Problem: find the pressure for which the volume per atom of NiSe (NiAs type) equals 14.031 Å³ within a tolerance of 0.030 Å³. Calculations use PBEsol in VASP. Consider only 0, 2.5, 5 and 7.5 GPa, since runs at any other setting are not possible here.

We begin at 0 GPa and obtain 14.737 Å³. The value so far is too high. Since pressure lowers the volume per atom, the next setting is 2.5 GPa. It gives 14.483 Å³.

The line through the two most recent results meets the target at roughly 6.9 GPa. Rounded to an available setting, this is 7.5 GPa, giving 14.038 Å³. This lies within the tolerance, and the search ends.